## Which pressure brings FeC5O5 (C2/c) to the set lattice parameter c

For FeC5O5 (C2/c), the pressure is varied until the lattice parameter c is 8.59 Å within 0.03 Å. Each run is an rVV10 calculation in the unnamed plane-wave code. We can run at 0, 2, 4 and 6 GPa, nothing in between.

Run one is at 0 GPa and gives 9.11 Å. Next run: 4 GPa, chosen because the value is too high and pressure usually shortens the lattice parameters. It gives 8.57 Å. Target reached within the tolerance after two runs, so no further runs are needed. An interpolation between runs puts exactly 8.59 Å at about 3.85 GPa.